The question was at which share of S replaced by Te the lattice parameter c of Cd4SeS3 (Cm) would reach 7.4144 Å, within 0.0400 Å, and we answered it with PBEsol+D3(BJ) calculations in SIESTA. Only the settings 0, 33.3, 66.7 and 100 % are admissible for the calculations.

We started at 100 % and got 7.7585 Å. That first run, at the outermost setting, gave a value that was too high. Nothing lay past it, so we went the other way to 33.3 %, and the result was 7.3409 Å. With the target caught between the runs at 33.3 % and 100 %, the next step was 66.7 %, between them. The result was 7.5405 Å. In the end no setting worked. The target of 7.4144 Å lay between the results for 33.3 % and 66.7 %, which were neighbours, but neither result fell within the tolerance. The closer one was 33.3 %, with 7.3409 Å. A straight line between the two results reached the target at about 46 %.